Which of the crystals that contain lead has the minimum direct gap I am after

Question for this entry: which of the 13 crystals that contain lead reaches a minimum direct gap of 2.242 eV (within 0.100 eV)? Each candidate gets its own PBE calculation in GPAW 26.7.0. All geometries come from an earlier relaxation with PBEsol. I list the known mean atomic mass of every candidate here:

```
candidate   structure  mean atomic mass (u)
Rb2CdPbCl6     P4/mmm                 70.32
Pb3Te2S        I4/mmm                151.48
ZrHfPb2O6      P4/mmm                 78.01
BaTi2PbO6        Imm2                 53.63
ZrTi2Pb3O9     P4/mmm                 63.50
CaPbS2           R-3m                 77.85
Pb2TeSe        Pmc2_1                155.24
Sc2ZrPbO6       I-42m                 48.43
Pb3Te2Se       I4/mmm                159.30
Zr2SnPb3O9         Pm                 71.12
SiPbS4            I-4                 60.59
Cd6HgPbSe8         Pm                107.13
SnPbTe2          R-3m                145.28
```

Earlier results for crystals that contain lead show that those with a higher mean atomic mass mostly have a smaller minimum direct gap. I use this to choose the next candidate.

First run: CaPbS2, with a minimum direct gap of 1.734 eV.

The result is below the target, so I picked BaTi2PbO6, with a lower mean atomic mass of 53.63 u. Result: 2.240 eV.

That matches 2.242 eV within tolerance, so I have my crystal.